This part searches for a value of the share of Zn replaced by Mg that brings the volume per atom of ZnF2 (rutile) to 11.30 Å³. Results within 0.04 Å³ count as a match. The method is PBEsol, and the program is VASP. Results can be computed for 0, 25, 50, 75 and 100 %, but not for any other setting.

The search begins at 100 %. Here the result is 10.89 Å³. The first result, taken at the outermost setting, was under the target. The search can only move one way from there, so 50 % followed, giving 11.28 Å³. This result is within the tolerance of the target. The search ends here.